The question is which pressure gives BaSnSO2 (P4/mmm) a density of 6.198 g/cm³, allowing a deviation of 0.030 g/cm³. I answer it with VASP, at the PBEsol level. Calculations can be done at 0, 1.5, 3 and 6 GPa and at no other settings.

A first calculation at 0 GPa yields 5.957 g/cm³. Because pressure raises the density, a value that is too low tells me which side to search. I choose 1.5 GPa and obtain 6.047 g/cm³. The linear estimate through the last two points is 4.0 GPa. Taking the nearest available setting, 3 GPa, I obtain 6.133 g/cm³. The change was in the right direction but too small, so I take 6 GPa next and obtain 6.292 g/cm³. No available setting meets the target. The neighbouring settings 3 GPa and 6 GPa give results on either side of 6.198 g/cm³, and neither is close enough. I report 3 GPa as the closest, with 6.133 g/cm³, and estimate by linear interpolation that the target would be reached at about 4.2 GPa.

For reference, here are all the runs described so far, in the order they were made.

\begin{tabular}{lr}
\hline
pressure (GPa) & density (g/cm³) \\
\hline
0 & 5.957 \\
1.5 & 6.047 \\
3 & 6.133 \\
6 & 6.292 \\
\hline
\end{tabular}